Setting the biaxial strain in the (110) plane to reach a target density in W (bcc)

Using r2SCAN in the unnamed code, we searched for the biaxial strain in the (110) plane at which W (bcc) has a density of 18.773 g/cm³, within 0.030 g/cm³. Only 0, +0.75, +1.5 and +2.25 % are available as settings for the runs.

The run at +1.5 % gives 18.876 g/cm³. The current result is too high. Because stretching a crystal usually lowers its density, the search moved to +2.25 %, which gave 18.706 g/cm³. No setting met the tolerance. The target of 18.773 g/cm³ lies between the results for +1.5 % and +2.25 %, which are neighbouring settings, but neither result is close enough. The closest is +2.25 %, with 18.706 g/cm³. A straight line between the two results reaches the target at about +1.95 %.